Screening crystals that contain gallium for a given elastic constant C44

Search over 15 crystals that contain gallium for an elastic constant C44 of 31.4 GPa, within 1.0 GPa. Method: MACE-MPA-0. Program: MACE 0.3.16. One candidate per run.

The mean nearest-neighbour distance of each candidate is known from earlier calculations. The table lists them.

\begin{tabular}{lrr}
\hline
candidate & structure & mean nearest-neighbour distance (Å) \\
\hline
LiGaSe2 & I-42d & 2.48 \\
Ga2GeSe & I-42d & 2.48 \\
Al3GaCu4O8 & P-3m1 & 1.89 \\
MgAl2Ga & I-4m2 & 2.93 \\
AlGa4InP6 & R3 & 2.40 \\
NaGa3 & Fm-3m & 2.98 \\
AlGaAg2S4 & I-42m & 2.37 \\
ScGaO3 & R32 & 2.01 \\
Zn3Ga2O6 & R3m & 1.98 \\
Ga2InAsN2 & P3m1 & 2.11 \\
GaP & wurtzite & 2.39 \\
GaIn3As4 & P3m1 & 2.61 \\
GaAlAs2 & R3m & 2.48 \\
Ga2Fe3Co3Ag2 & P4mm & 2.57 \\
AlGaPN & P3m1 & 2.07 \\
\hline
\end{tabular}

For crystals that contain gallium, earlier results indicate that the elastic constant C44 is mostly lower where the mean nearest-neighbour distance is larger. The search uses this to decide which candidate to try.

First candidate: Ga2Fe3Co3Ag2, with 43.5 GPa. This is too high. The next candidate is MgAl2Ga, whose mean nearest-neighbour distance is larger, at 2.93 Å. It gives 17.7 GPa. By a straight line through the two latest results, the target lies near a mean nearest-neighbour distance of 2.74 Å. GaIn3As4 is closest among the rest, at 2.61 Å, and gives 21.3 GPa. Status: no match. Expected mean nearest-neighbour distance range: 2.57 Å to 2.61 Å, from the results so far and the search rule. Untried candidates in this range: none. Closest result: GaIn3As4, with 21.3 GPa.